This search looks for the pressure at which the density of Ba2TiPbO6 (P4/mmm) comes to 7.0 g/cm³, within 0.1 g/cm³. Each run uses PBE in VASP 6.6.1. Only the values 0, 2.5, 5 and 10 GPa can be sampled in the calculations.

The search begins at 10 GPa, which gives 7.5 g/cm³. The value is too high at this point. We moved to 5 GPa, since pressure raises the density. The new value is 7.3 g/cm³.

From a straight line through the last two points, the target lies at about -2.5 GPa. The run at 0 GPa gives 7.0 g/cm³. The value is within the tolerance. No further runs are needed. The search took three runs.